# A search among films with (11-20) faces that contain tellurium for a given electron affinity

To identify which of 9 films with (11-20) faces that contain tellurium has an electron affinity of 4.24 eV, within 0.02 eV, candidates are calculated singly with LDA in Quantum ESPRESSO.

The band gap of each candidate is known from earlier calculations and is listed below.

| candidate | crystal structure | film | band gap (eV) |
|---|---|---|---|
| Pb2TeSe(11-20) | R-3m | 8.8 Å | 0.800 |
| HgCdTe2(11-20) | P3m1 | 9.1 Å | 1.113 |
| Hg2TeSe(11-20) | P3m1 | 6.6 Å | 0.994 |
| ZnHgTeSe(11-20) | R3m | 4.2 Å | 1.719 |
| Zn5TeSe4(11-20) | R3m | 8.0 Å | 1.741 |
| Cd3Te2Se(11-20) | P3m1 | 4.5 Å | 1.849 |
| Cd5Te4S(11-20) | R3m | 6.7 Å | 1.409 |
| MgCdTe2(11-20) | P3m1 | 6.8 Å | 2.116 |
| HgZnTe2(11-20) | R3m | 6.6 Å | 1.027 |

The choice of candidates follows a trend seen in earlier results for films with (11-20) faces that contain tellurium, where a larger band gap mostly goes with a smaller electron affinity. Candidate 1 is MgCdTe2(11-20), and the result is 3.66 eV. This is below the target, so the next candidate has a smaller band gap: HgCdTe2(11-20), with a band gap of 1.113 eV. It gives 4.24 eV. This crystal therefore meets the criterion, and the search stops after two runs.